**Screening crystals of space group Cm that contain arsenic to match a target density of states near the Fermi level**

Which of 11 crystals of space group Cm that contain arsenic had a density of states near the Fermi level of 0.447 states/eV per atom, within 0.020 states/eV per atom? To find out, we calculated the density of states near the Fermi level of one candidate at a time, using r2SCAN in GPAW.

Before starting, we collected the known mean atomic mass of each candidate in a table.

| candidate | mean atomic mass (u) |
|---|---|
| AlB3AsN3 | 22 |
| TaNbBiAs | 139 |
| TaNbAs2 | 106 |
| WMoAsP3 | 75 |
| InB2Bi2As | 105 |
| WMoAs2P2 | 82 |
| MoAsP | 67 |
| AlInAuAs3 | 94 |
| Al4AsN3 | 28 |
| NbWAs2P2 | 81 |
| TaNb3AsP3 | 78 |

We used a trend seen in earlier results for crystals of space group Cm that contain arsenic: those with a higher mean atomic mass mostly had a higher density of states near the Fermi level. This guided which candidate we picked.

We began with TaNbAs2 and obtained a density of states near the Fermi level of 0.505 states/eV per atom.

The last value was too high, so we looked for a lower mean atomic mass. With 94 u, AlInAuAs3 fit, and it gave 0.450 states/eV per atom.

The value lay within the tolerance, so this crystal was the one, and the search was complete after two runs.